### Finding the biaxial strain in the (001) plane that gives Si2GeN4 (P2_1/m) a chosen mean nearest-neighbour distance

At what biaxial strain in the (001) plane does the mean nearest-neighbour distance of Si2GeN4 (P2_1/m) come to 1.7482 Å, within 0.0010 Å? I answered this with PBEsol calculations in GPAW. For this part of the report, the only settings that could be modelled were -3.6, -2.4, -1.2 and 0 %.

The search began with a run at 0 %, giving 1.7541 Å. It is known that stretching a crystal usually moves its atoms apart. As the result up to this point was too high, this pointed towards -1.2 %, which gave 1.7485 Å. This lies close enough to the target of 1.7482 Å, and the search was therefore stopped after two runs.